This search covers 14 crystals with the zinc-blende structure. The aim is a transverse speed of sound of 2.75 km/s, within 0.10 km/s, calculated with PET-OMAD-S in UPET 0.3.1, one crystal after another. The mean atomic mass is already known for every candidate:

| candidate | mean atomic mass (u) |
|---|---|
| AlSb | 74 |
| TiN | 31 |
| AlAs | 51 |
| InN | 64 |
| InP | 73 |
| AgBr | 94 |
| SiGe | 50 |
| BAs | 43 |
| CuS | 48 |
| HfN | 96 |
| InAs | 95 |
| BeTe | 68 |
| CuI | 95 |
| InSb | 118 |

Earlier results for crystals with the zinc-blende structure show that those with a higher mean atomic mass mostly have a lower transverse speed of sound. This guides the choice of candidates.

The calculation for InP, our first pick, gives 2.58 km/s. Since the value is too low, we try BeTe, which has a lower mean atomic mass (68 u). Result: 2.74 km/s. That settles it. This crystal is the one sought, found after two runs.